The strain along [100] under uniaxial stress required for a chosen mean nearest-neighbour distance in Hf6CN5 (C2/m)

The mean nearest-neighbour distance of Hf6CN5 (C2/m) depends on the strain along [100] under uniaxial stress. We seek the setting that gives 2.2340 Å, within 0.0010 Å, using calculations with r2SCAN in VASP 6.6.1. Runs may be carried out at -1.6, -0.8, 0, +0.8 and +1.6 %, and at no other settings.

We begin at 0 %, which yields 2.2414 Å. We know from physics that stretching a crystal usually moves its atoms apart. With the present value too high, the appropriate next setting is −0.8 %, and the calculation there gives 2.2338 Å. This agrees with the target within the tolerance, and the search concludes.